Using SevenNet at the SevenNet-l3i5 level, I search 8 crystals of space group P-43m that contain selenium for a Young's modulus of 41.2 GPa, with a tolerance of 0.5 GPa, calculating one candidate at a time. For each candidate, earlier calculations provide the mean nearest-neighbour distance, which I list below.

| candidate | mean nearest-neighbour distance (Å) |
|---|---|
| Na3CaBiSe4 | 2.877 |
| Na3CaLaSe4 | 2.877 |
| Mn3BeSe4 | 2.395 |
| Na3CaLuSe4 | 2.786 |
| Cd4Te3Se | 2.778 |
| Na3CaYSe4 | 2.823 |
| Cd4TeSe3 | 2.718 |
| MnBe3Se4 | 2.316 |

For crystals of space group P-43m that contain selenium, earlier results indicate that the Young's modulus is mostly lower where the mean nearest-neighbour distance is larger. This guides my choice.

I begin with MnBe3Se4 and find a Young's modulus of 83.9 GPa. The value lies above the target, so I select Na3CaLuSe4, with a larger mean nearest-neighbour distance of 2.786 Å. I find 30.1 GPa. A straight line through the last two results puts the target at a mean nearest-neighbour distance of about 2.689 Å. Of the remaining candidates, Cd4TeSe3 (2.718 Å) comes closest and gives 34.9 GPa. With the result below the target, I move to Mn3BeSe4, whose mean nearest-neighbour distance of 2.395 Å is smaller. The calculation gives 40.9 GPa. This crystal matches the target of 41.2 GPa within the tolerance, so it is the one I was looking for. The search took four runs.